### Biaxial strain in the (001) plane as a control on the birefringence of KNbO3 (P4mm)

Using PBE in Quantum ESPRESSO, we look for the biaxial strain in the (001) plane that brings the birefringence of KNbO3 (P4mm) to -0.0874, allowing a tolerance of 0.0060. Before these calculations, the crystal structures had been relaxed with LDA. No settings other than 0, +0.75, +1.5 and +2.25 % were considered in the runs.

We begin at 0 %, where the calculation yields -0.1333. A value that is too low at the very end of the range leaves only one direction open. The search accordingly moves to +1.5 %, where the result is -0.0748.

Since the results at 0 % and +1.5 % bracket the target, we try +0.75 %, which lies between them, and obtain -0.1047. The search ends without a suitable setting. The target, -0.0874, falls between the results for +0.75 % and +1.5 %, two adjacent settings, and neither lies within the tolerance. The nearer result is that of +1.5 %, at -0.0748. Interpolating linearly between them suggests the target would be reached near +1.18 %.